The aim is to find, by calculation with r2SCAN+rVV10 in VASP, the thickness of a film with (010) faces for which the density of states near the Fermi level of Hf4CN (Cmmm) equals 0.738 states/eV per atom within 0.020 states/eV per atom. For the structures themselves, a prior relaxation with PBE was used. Calculations are available at 3.8, 7.6, 11.4 and 15.2 Å and at no other settings.

At 11.4 Å, the starting point, the result is 0.669 states/eV per atom. Too low as it stands, the result leaves open which direction to take, so a second calculation follows at 15.2 Å. It yields 0.561 states/eV per atom.

Because that step led away from the target, the next run goes to the other side, at 3.8 Å. It gives 0.928 states/eV per atom. The target lies between the results at 3.8 Å and 11.4 Å, so the next run is at 7.6 Å, between the two. It gives 0.742 states/eV per atom. The target of 0.738 states/eV per atom is thereby met within the tolerance, after four runs in all.